Screening crystals of space group P6_3/mmc that contain chlorine for a target density

This search goes through 13 crystals of space group P6_3/mmc that contain chlorine one at a time, calculating the density with PET-OMat-S in UPET, until one reaches 3.276 g/cm³ within 0.070 g/cm³. Known values of mean atomic mass for all candidates:

| candidate | mean atomic mass (u) |
|---|---|
| MgHCl | 20 |
| NaCl | 29 |
| RbNiCl3 | 50 |
| CsCuCl3 | 61 |
| CsNiCl3 | 60 |
| CsCoCl3 | 60 |
| CsPdCl3 | 69 |
| CsMgCl3 | 53 |
| CsTiCl3 | 57 |
| CsInCl3 | 71 |
| RbFeCl3 | 50 |
| MgCl2 | 32 |
| CsScCl3 | 57 |

The choice is steered by earlier results for crystals of space group P6_3/mmc that contain chlorine, in which mean atomic mass and density mostly rise together, a higher mean atomic mass going with a higher density.

The first candidate is CsInCl3, and its density comes out as 3.364 g/cm³. Too high. Moving to a lower mean atomic mass, we try CsPdCl3 (69 u), which gives 3.819 g/cm³. Against expectation, CsPdCl3 lands further from the target. Mean atomic mass is evidently not the only factor, and the search continues. As the result is above the target, the next candidate should have a lower mean atomic mass. CsTiCl3, at 57 u, comes out at 3.301 g/cm³. That matches the target of 3.276 g/cm³. Search closed after three runs.